Finding the pressure at which Cu2PI (P-6m2) reaches a given volume per atom

The volume per atom of Cu2PI (P-6m2) depends on the pressure. We seek the setting that gives 19.985 Å³, within 0.100 Å³, using calculations with PBE+D3(BJ) in GPAW 26.7.0. The admissible settings for a run are 0, 1.5, 3 and 6 GPa. No other values can be treated.

A first calculation at 1.5 GPa gives a value of 21.407 Å³. As the value found so far is too high and pressure lowers the volume per atom, the search continues with 6 GPa. The result at this setting is 19.969 Å³. This lies within the tolerance of the target, and the search ends here after two runs. If the value is taken to vary linearly between the runs, the target of 19.985 Å³ itself corresponds to about 5.95 GPa.